The question: at which biaxial strain in the (0001) plane does the density of BaAlGe (P-6m2) reach 4.47 g/cm³, within 0.01 g/cm³? We answer it with r2SCAN calculations in VASP 6.6.1. The setting is limited to a fixed set. It can take 0, +0.75, +1.5 and +2.25 %, and nothing in between.

At 0 %, the first run gives 4.61 g/cm³.

We try +1.5 % next, because the value is too high and stretching a crystal usually lowers its density. The run gives 4.52 g/cm³.

The last two runs define a straight line. It meets the target at roughly +2.33 %. At +2.25 %, the nearest setting, we get 4.47 g/cm³.

This meets the target of 4.47 g/cm³. The search took three runs.